Solving for the biaxial strain in its plane at which Sb2TeSe2 (single layer) reaches a target band gap

The target is a band gap of 0.544 eV for Sb2TeSe2 (single layer), within 0.020 eV. The setting to vary is the biaxial strain in its plane. Each run uses PBE in GPAW. The available settings are -1.5, 0, +1.5 and +3 %. No others can be used.

The search begins at +3 %. This gives 0.425 eV. An extreme setting was tried first. The value there is too low. Only one direction is left open. Setting +1.5 % is run next. It yields 0.542 eV. That lies within the tolerance. The search took two runs.